## Determination of the thickness of a hydrogen-capped film with (111) faces yielding a specified minimum direct gap for Ge (diamond)

For Ge (diamond), the thickness of a hydrogen-capped film with (111) faces that brings the minimum direct gap to 0.56 eV within 0.02 eV was sought through calculations with PBE in Quantum ESPRESSO 7.5. No settings other than 6.7, 10, 13.3 and 16.6 Å can be used in the calculations.

The search was begun at 13.3 Å, where 0.24 eV was obtained. As the value was too low and the direction of change was not yet known, a second run was made at 6.7 Å. It gave 0.56 eV. This lies within the tolerance, and the search was ended after two runs.